Question: at which biaxial strain in the (0001) plane does the volume per atom of GaAlN2 (P3m1) reach 11.04 Å³, within 0.01 Å³? Calculations with r2SCAN in GPAW answer it. Runs are available only at -1, -0.5, 0, +0.5 and +1 %.

At +1 %, the first run gives 11.25 Å³. The value so far is too high. Since stretching a crystal usually gives it more volume, the next setting is 0 %. It gives 11.08 Å³. The value moved the right way, not far enough. Going on to −1 % gives 10.93 Å³. A straight line through the two latest runs meets the target at about −0.27 %. At −0.5 %, the nearest setting, the run gives 11.01 Å³. Neither −0.5 % nor 0 % gives a result within the tolerance, though 11.04 Å³ lies between the two. The best available is −0.5 %, which gives 11.01 Å³. Interpolating linearly gives about −0.29 % for the target.